**Setting the pressure for a target change in volume per atom in LaTiSO2 (P4/mmm)**

Calculations with PBE in VASP 6.6.1 are used to find the pressure at which the change in volume per atom of LaTiSO2 (P4/mmm) comes to -5.348 %, within 0.200 %. The available runs cover 2, 4, 6 and 8 GPa and nothing in between.

The first run, at 4 GPa, gives -2.885 %. The result lies above the target, and one run cannot tell whether to raise or lower the setting. A second run at 2 GPa probes this and gives -1.501 %. A linear estimate from the last two results points to about 7.6 GPa. We run the nearest available setting, 8 GPa, and get -5.370 %. This lies close enough to the target to end the search.